Reaching a set strain normal to the plane in ZnCdO2 (R3m) by varying the biaxial strain in the (11-20) plane

I looked for the biaxial strain in the (11-20) plane at which the strain normal to the plane of ZnCdO2 (R3m) hits -1.214 % (tolerance 0.100 %), using SevenNet-l3i5+D3(BJ) in SevenNet 0.13.0. Runs are only available at -1, -0.5, +0.5 and +1 %.

The first run, at -1 %, gives 1.273 %. The value is too high, and since a crystal that is stretched in a plane usually gets thinner across it, the next run uses -0.5 %. It gives 0.629 %. Drawing a straight line through the last two results gives about +0.93 %. At +1 %, the closest setting, the result is -1.211 %. This is within the tolerance, and the search is done.

Every run above is in the table below, in the order it was made.

```
strain (%),normal strain (%)
-1,1.273
-0.5,0.629
1,-1.211
```